I looked for the share of N replaced by C that brings the density of states near the Fermi level of TaNb4N5 (Amm2) to 0.45 states/eV per atom, within 0.03 states/eV per atom, using r2SCAN in VASP and trying one setting after another. Before these calculations, the structures were relaxed with PBE. The settings open to us are 0, 40, 60, 80 and 100 %, and no other values can be run.

At 0 %, the first calculation came out at 0.09 states/eV per atom. Because the run at the end of the range already gave too low a value, the remaining candidates all lay on one side of it. Of those, 40 % was next, and it gave 0.44 states/eV per atom. This run, at 40 %, gave 0.44 states/eV per atom, which is close enough to 0.45 states/eV per atom, and so two runs were enough.